## A search over share of Pb replaced by Cd for a given density in Pb (fcc)

We want to find the share of Pb replaced by Cd at which Pb (fcc) has a density of 8.702 g/cm³, within 0.100 g/cm³. The runs are done with r2SCAN, using GPAW. It is worth stating the constraint explicitly: the only settings available for runs are 0, 25, 50, 75 and 100 %.

A first run at 50 % yields 9.949 g/cm³. The result lies above the target, and one run alone does not tell us the direction. At 75 % we get 9.271 g/cm³. A straight line through the last two runs reaches the target at about 96 %. The nearest available setting is 100 %, and it gives 8.634 g/cm³. With this the target of 8.702 g/cm³ is reached within the tolerance, and the search ends after three runs.